### Finding a crystal with a given basal-plane phonon-limited resistivity at 300 K among crystals of space group R-3m

The search ran over 12 crystals of space group R-3m, looking for a basal-plane phonon-limited resistivity at 300 K of 46.21 μΩ cm within 2.00 μΩ cm. Candidates were calculated one after another with PBEsol in the unnamed plane-wave code.

From earlier calculations we already had the Drude plasma energy of each candidate, listed below.

```
candidate  Drude plasma energy (eV)
IrRu                            9.9
Ta2Al3Pt                        3.9
Hf2InC                          4.1
Hf2C                            4.1
Lu                              3.6
ZrTaSi2                         4.4
Y                               3.4
Li3Zn2                          6.5
Ag2Sn                           8.0
Hf2PC                           5.2
Ru                              7.6
Au                              8.7
```

We relied on a trend from earlier results for crystals of space group R-3m: a higher Drude plasma energy mostly came with a lower basal-plane phonon-limited resistivity at 300 K. We picked Li3Zn2 to start with, and it came out at 11.19 μΩ cm. That was too low, so the next crystal had a lower Drude plasma energy. It was Y, with 3.4 eV, and it gave 57.69 μΩ cm. To bring the value down, the next pick had a higher Drude plasma energy. It was ZrTaSi2, whose Drude plasma energy was 4.4 eV, and the result was 46.49 μΩ cm. So this was the crystal we had been looking for.